At which biaxial strain in the (001) plane does the band gap of MgPb2TeO6 (Fm-3m) come to 2.506 eV, within 0.020 eV? We settle this by calculations with PBEsol in the unnamed plane-wave code. Calculations are available only at the following settings: -0.75, 0, +0.75 and +1.5 %.

A first calculation at 0 % yields 2.548 eV.

This is too high, and from one run alone we cannot tell which way to go. A second run at +0.75 % gives 2.473 eV.

Between 0 % and +0.75 % the result passes through 2.506 eV, but no available setting lies close enough to it. The best we can offer is +0.75 %, which gives 2.473 eV. If the results change linearly between the two settings, the target would be met at about +0.42 %.